**Target mean nearest-neighbour distance of ZrC (rock salt) and the pressure that yields it**

Calculations with LDA in Quantum ESPRESSO 7.5 determine at which pressure the mean nearest-neighbour distance of ZrC (rock salt) comes to 2.3199 Å within 0.0030 Å. The available settings are limited to 0, 5, 10, 15 and 20 GPa.

At 20 GPa, the first calculation yields 2.2668 Å.

We know that pressure usually brings the atoms closer together. As the present value is too low, the search continues with 10 GPa and obtains 2.2918 Å.

From a straight line through the two most recent runs, the target lies at roughly -1.2 GPa. At 0 GPa, the closest available setting, we find 2.3207 Å.

The search therefore ends after three runs, since the result falls within the tolerance.